Of 11 tellurium-doped crystals, the aim was to identify one with a substitution energy of 1.955 eV, to within 0.100 eV. The substitution energy was obtained with PBE in Quantum ESPRESSO, candidate by candidate. For each candidate, the distance to the site's neighbours from earlier calculations is collected in the table below.

```
candidate  crystal structure                                                               defect  mean distance to neighbours (Å)
RbI                rock salt                                           Te-doped, cell of 32 atoms                            3.771
NaBr               rock salt                                           Te-doped, cell of 32 atoms                            3.146
AlAs             zinc blende                                           Te-doped, cell of 32 atoms                            2.741
Y2Pt2BiSb                R3m                                           Te-doped, cell of 24 atoms                            2.940
KBr                     R-3m  Te-doped, −2.4% biaxial strain in the (111) plane, cell of 32 atoms                            3.449
AlP              zinc blende                                           Te-doped, cell of 32 atoms                            2.703
Cd4Se3S                P-43m                                           Te-doped, cell of 32 atoms                            2.836
BaIF                  P4/nmm                                           Te-doped, cell of 24 atoms                            4.046
Al2PN                    R3m                                           Te-doped, cell of 28 atoms                            2.551
Cd6Se5S                   Cm                                           Te-doped, cell of 36 atoms                            2.824
In2SbAs                 P4mm                                           Te-doped, cell of 32 atoms                            2.656
```

In selecting candidates, I relied on the trend found earlier for tellurium-doped crystals: those with a larger distance to the site's neighbours mostly showed a higher substitution energy.

For the first candidate, Te-doped NaBr, the calculation gave a substitution energy of 3.294 eV. This was too high, so a crystal with a smaller distance to the site's neighbours was tried next: Te-doped Al2PN, with a distance to the site's neighbours of 2.551 Å. It gave 1.979 eV. This crystal therefore matched the target of 1.955 eV, and the search was complete after two runs.